Searching crystals of space group Pmm2 that contain nitrogen for a target mean nearest-neighbour distance

This section searches 16 crystals of space group Pmm2 that contain nitrogen for a mean nearest-neighbour distance of 2.08 Å within 0.02 Å. Each candidate is calculated in turn with PBEsol in GPAW.

The mean atomic mass of each candidate is already known and appears in the following table.

<table>
<tr><th>candidate</th><th>mean atomic mass (u)</th></tr>
<tr><td>Nb3MoN4</td><td>53.84</td></tr>
<tr><td>Na2PC2N</td><td>19.16</td></tr>
<tr><td>TaWCN</td><td>97.70</td></tr>
<tr><td>ZrNb3N4</td><td>53.25</td></tr>
<tr><td>TaMoCN</td><td>75.73</td></tr>
<tr><td>Zr2TaNbN4</td><td>64.04</td></tr>
<tr><td>Sc2AlInN4</td><td>35.97</td></tr>
<tr><td>TaNbN2</td><td>75.47</td></tr>
<tr><td>AlBAsN</td><td>31.68</td></tr>
<tr><td>InBSbN</td><td>65.35</td></tr>
<tr><td>GaInSbN</td><td>80.08</td></tr>
<tr><td>Ta3CN2</td><td>97.15</td></tr>
<tr><td>ZrTi3V2N6</td><td>35.06</td></tr>
<tr><td>WMoN2</td><td>76.95</td></tr>
<tr><td>TiNb3N4</td><td>47.83</td></tr>
<tr><td>WMoSiN</td><td>80.47</td></tr>
</table>

For crystals of space group Pmm2 that contain nitrogen, earlier results link a higher mean atomic mass to a mostly larger mean nearest-neighbour distance, and the search relies on this link.

We begin with WMoSiN, which gives 2.26 Å. Since the result is too high, the next candidate has a lower mean atomic mass. We choose TiNb3N4 (47.83 u) and obtain 2.16 Å. A straight line through the last two results puts the target at a mean atomic mass of about 21.72 u. Of the remaining candidates, Na2PC2N comes closest, with 19.16 u, and gives 1.79 Å. Drawing a straight line through the two latest results, we expect the target at a mean atomic mass of about 41.63 u. We take Sc2AlInN4, at 35.97 u the closest left, and obtain 2.17 Å. A straight line through the last two results crosses the target at a mean atomic mass near 31.99 u. We therefore calculate AlBAsN, whose mean atomic mass of 31.68 u is closest, and get 1.82 Å. Since the result is too low, the next candidate has a higher mean atomic mass. We choose ZrTi3V2N6 (35.06 u) and obtain 2.08 Å. With this value within the tolerance, the search has found its crystal after six runs.